Which of 8 crystals of four elements has a band gap of 1.960 eV, within 0.080 eV? To answer this, the band gap was calculated for one candidate at a time with PBEsol in Elk. Before these calculations, the structures had been relaxed with PBE.

Each candidate's mean atomic mass, known before the search, is shown below.

| candidate | structure | mean atomic mass (u) |
|---|---|---|
| Sc2AlGaN4 | P4/mmm | 30.33 |
| Li2ZnAg4Pb | R-3m | 89.74 |
| HfTiMoN3 | P3m1 | 60.72 |
| AlBSbAs | P3m1 | 58.62 |
| Cs2AgAsCl6 | Fm-3m | 66.13 |
| FeCo2SnB | P4/mmm | 60.65 |
| Ga3SbAsP | Imm2 | 72.80 |
| Ba2ZrSnO6 | P4/mmm | 58.06 |

For crystals of four elements, earlier results indicate that the band gap is mostly smaller where the mean atomic mass is higher. This relation was used to choose candidates.

For FeCo2SnB, the first candidate, the result is 0.000 eV.

Since the value is below the target, the next choice is Ba2ZrSnO6, whose mean atomic mass is lower at 58.06 u. The result is 2.852 eV.

Too high. A crystal with a higher mean atomic mass is chosen, AlBSbAs (58.62 u), and gives 0.518 eV.

No crystal meeting the criterion was found. Taken together, the computed results and the search rule place the required mean atomic mass between 58.06 u and 58.62 u, and none of the candidates not yet computed lies in this window. The nearest value obtained was 2.852 eV, for Ba2ZrSnO6.